I was looking for one among 11 crystals with the rutile structure with a lattice parameter c of 2.95 Å, to within 0.03 Å. Each candidate was calculated in turn in the chgnet package using CHGNet 0.3.0.

Each candidate's mean atomic mass was known in advance and is given here.

```
candidate	mean atomic mass (u)
NbO2	42
RuS2	55
SnO2	50
TiO2	27
PbO2	80
RuO2	44
RuSe2	86
Ti2N	37
Hf2N	124
GeO2	35
FeF2	31
```

Among crystals with the rutile structure, earlier results showed mean atomic mass and lattice parameter c mostly rising together: a higher mean atomic mass usually meant a larger lattice parameter c. This guided the choice. I started with FeF2, which gave 3.37 Å. Since the value was too high, I went for TiO2, with a lower mean atomic mass of 27 u. It came out at 2.97 Å. That matched the target of 2.95 Å within the tolerance, which made this crystal the answer.